## A search over the biaxial strain in the (001) plane for a given mean nearest-neighbour distance of TaMoS4 (Pm)

For TaMoS4 (Pm), the question was which biaxial strain in the (001) plane would bring the mean nearest-neighbour distance to 2.4129 Å, within 0.0010 Å. Runs with PBE+D3(BJ) in VASP were made to settle it. Runs could be carried out only at -2.4, -1.2, 0, +1.2 and +2.4 %, so the search was restricted to these settings.

At 0 %, the first calculation gave 2.4202 Å. At this stage the value was too high. It is known that stretching a crystal usually moves its atoms apart. The search therefore continued with -2.4 %, and the result was 2.4065 Å. A straight line through the last two runs reached the target at about -1.3 %. The nearest available setting was -1.2 %, which gave 2.4130 Å. The value was within the tolerance of the target, which ended the search.